Screening single layers for a set value of electron affinity

The task is to find, among 14 single layers, one with an electron affinity of 5.313 eV within 0.070 eV. The electron affinity is calculated with r2SCAN+D3(BJ) in the unnamed code, candidate by candidate.

Earlier calculations give the following band gap for the candidates:

```
candidate,band gap (eV)
Cu2WS4,1.8
Nb2S5,1.1
AgNO2,1.4
IrBr3,2.1
Cu2SO4,2.4
HfTe2I2,1.4
WS2,2.0
Sn3Se4S2,1.4
HfSe2,1.0
Hf2SeS3,1.3
Hf2TiSe4S2,0.5
ZrSeS,0.9
ZrS3,1.5
SiBiTe3,1.7
```

Earlier results show that for single layers the band gap and the electron affinity mostly move in opposite directions: a larger band gap, a smaller electron affinity. The choice follows this rule.

We start with SiBiTe3. Its electron affinity comes out as 3.764 eV. Below target. The next candidate, Hf2TiSe4S2, has a smaller band gap of 0.5 eV and gives 5.403 eV. The result is above the target, so the next candidate has a larger band gap. ZrSeS, at 0.9 eV, gives 5.283 eV. This crystal fits the target within tolerance, so the search stops here.